### Controlling the change in volume per atom of MgSnTeS (P4/mmm) with the pressure

To find the pressure at which MgSnTeS (P4/mmm) has a change in volume per atom of -2.9 % (within 0.1 %), I ran PET-OMat-S calculations in UPET. Only 0.5, 1, 1.5 and 2 GPa are available as settings for the runs.

Starting at 0.5 GPa, the result is -1.0 %. The opening run was at the limit of the settings and gave too high a value. All other settings are therefore on the same side, and 1 GPa came next. It returned -1.9 %. Linearly, the last two runs point to about 1.56 GPa. The nearest setting is 1.5 GPa, and the calculation there gives -2.9 %. This is close enough to -2.9 %, and the search ends after three runs.